# Point defects in crystals that contain boron: which one has the wanted maximum gap near the Fermi level

Among 11 point defects in crystals that contain boron, one with a maximum gap near the Fermi level of 1.03 eV is sought, within 0.10 eV. The candidates are calculated one by one with GFN1-xTB in tblite.

Earlier calculations give the distance to the site's neighbours for every candidate. They are listed here.

| candidate | crystal structure | defect | mean distance to neighbours (Å) |
|---|---|---|---|
| B3As2P | Imm2 | S-doped, cell of 30 atoms | 2.0021 |
| B2AsN | P-4m2 | Te-doped, cell of 32 atoms | 2.1714 |
| B3AsP2 | Imm2 | Sn-doped, cell of 30 atoms | 2.1800 |
| BAs | zinc blende | Sn-doped, cell of 32 atoms | 2.1939 |
| B6AsP5 | Cm | 6.67% Si | 1.9826 |
| B3AsN2 | Cm | Be-doped, cell of 36 atoms | 1.6168 |
| B5As2P3 | Imm2 | Ge-doped, cell of 30 atoms | 2.0596 |
| BP | I-4m2 | Si-doped, +1.6% biaxial strain in the (001) plane, cell of 32 atoms | 1.9891 |
| B6PN5 | R3 | C-doped, cell of 48 atoms | 1.6103 |
| AlB5N6 | Cm | C-doped, cell of 48 atoms | 1.6207 |
| GaB5As6 | Cm | Si-doped, cell of 36 atoms | 2.0066 |

Earlier results for point defects in crystals that contain boron show a trend. Those with a larger distance to the site's neighbours mostly have a smaller maximum gap near the Fermi level. This trend guides the choice of candidates. First, Si-doped BP is calculated. It gives 1.82 eV. The result is above the target. The next candidate should have a larger distance to the site's neighbours. That is Ge-doped B5As2P3, at 2.0596 Å, which gives 1.55 eV. The value exceeds the target. The search moves to a larger distance to the site's neighbours. Sn-doped B3AsP2 has 2.1800 Å and gives 1.53 eV. This is too high. So a crystal with a larger distance to the site's neighbours is next: Sn-doped BAs, with 2.1939 Å. It gives 1.09 eV. This crystal is the one that was searched for.